# Target ionisation energy for GaInAsP (Cm) and the thickness of a film with (010) faces that yields it

The ionisation energy of GaInAsP (Cm) depends on the thickness of a film with (010) faces. Which thickness of a film with (010) faces gives 5.086 eV, within 0.004 eV? PBE calculations in Quantum ESPRESSO are used to find out. Runs are available only at 4.1, 6.2, 8.3 and 10.3 Å.

The search starts at 10.3 Å. The result is 5.023 eV.

First run: extreme setting, value too low. Remaining settings lie on one side. Run at 6.2 Å gives 5.086 eV. This meets the target of 5.086 eV. No further runs.